Among 13 crystals that contain tantalum, the one with a mean nearest-neighbour distance of 2.6715 Å, within 0.0300 Å, is sought. The mean nearest-neighbour distance is calculated for one candidate at a time, with PET-OMat-S in UPET. The table below gives the known mean atomic mass of every candidate.

| candidate | structure | mean atomic mass (u) |
|---|---|---|
| TaNb2N3 | P2/m | 68.1 |
| TaNb3Sb2As2 | Cm | 106.6 |
| Hf2TaNbC2N2 | R3m | 85.4 |
| TaNb3P4 | Cm | 72.9 |
| TiTaRhRu | P4mm | 108.2 |
| Ta3Al4C6 | R-3m | 55.6 |
| TiTaAl4Co6 | Pmm2 | 57.5 |
| TiTaAl4 | P2/m | 56.1 |
| TaNb2N3 | P2_1/m | 68.1 |
| Ta2W3 | Fmmm | 182.7 |
| TaNbMo2 | Heusler | 116.4 |
| Ta2NbN3 | Pmm2 | 82.8 |
| TaP | WC type | 106.0 |

Earlier results are available for crystals that contain tantalum. They show that those with a higher mean atomic mass mostly have a larger mean nearest-neighbour distance, and the candidates are chosen accordingly. A first calculation is made for TaNbMo2. It gives 2.7999 Å. This is too high. So a crystal with a lower mean atomic mass is taken next: TaP, with 106.0 u. It gives 2.5426 Å. A straight line through the last two results puts the target at a mean atomic mass of about 111.2 u. Of the crystals left, TiTaRhRu comes nearest, with 108.2 u. It gives 2.6656 Å. This crystal is accordingly the one looked for, and no further crystals are examined.